This search asks which pressure gives ZrSe2 (CdI2 type) a volume per atom of 23.86 Å³, to within 0.06 Å³. Each step is a PBE+D3(BJ) calculation in GPAW. Each candidate setting must come from this list: 0, 0.5, 1 and 2 GPa.

The first run, at 0 GPa, gives 24.20 Å³. So far the result is too high, and physics points the way: pressure lowers the volume per atom. The search therefore tries 0.5 GPa and obtains 23.84 Å³. That is within the tolerance, so the search stops here. Interpolating between the runs, exactly 23.86 Å³ would fall at about 0.472 GPa.